The biaxial strain in its plane is varied until the calculated effective electron mass of Mo2SeS3 (single layer) comes within 0.009 mₑ of 0.517 mₑ. All runs use PW91 in GPAW. The crystal structures were relaxed beforehand with PBE, a different method from the one used for these values. Calculations can be carried out only at the following settings: -0.8, 0, +0.8 and +1.6 %.

A first calculation at −0.8 % gives a value of 0.533 mₑ.

At the limit of the range the value obtained was higher than required. The search therefore moves inward to 0 %, for which the calculation gives 0.490 mₑ. The target value, 0.517 mₑ, falls between the results for −0.8 % and 0 %, which are neighbouring settings. Neither result lies within the tolerance, and the search therefore found no suitable setting. The setting −0.8 % comes closest, with 0.533 mₑ, and a linear estimate places the target near −0.50 %.